Consider TaP (WC type). Calculations with r2SCAN in VASP 6.6.1 are used to find the biaxial strain in the (0001) plane at which its mean nearest-neighbour distance equals 2.5252 Å, to within 0.0010 Å. In this exercise the calculations can be carried out only at the settings -1.2, 0, +1.2 and +2.4 %, so the answer must be chosen from among these values.

Starting at 0 %, we find 2.5332 Å. So far the value is too high. Since stretching a crystal usually moves its atoms apart, the next setting should lie on the side that corrects this, and we therefore try −1.2 %, which gives 2.5252 Å. This falls within the tolerance, and with it the search ends after two runs in all.